For TiC (rock salt), we search for the pressure that gives a density of 5.22 g/cm³ within 0.01 g/cm³. The calculations use GFN1-xTB in tblite. The available settings are 0, 2, 4 and 8 GPa, and no others.

At 0 GPa, the first run yields 5.07 g/cm³. The current result is too low. It is known that pressure raises the density. The search accordingly steps to 4 GPa, where the value becomes 5.15 g/cm³. Drawing a straight line through the last two results, we expect the target at about 7.5 GPa. The nearest setting, 8 GPa, yields 5.22 g/cm³. The result meets the target within the tolerance, and the search stops after three runs.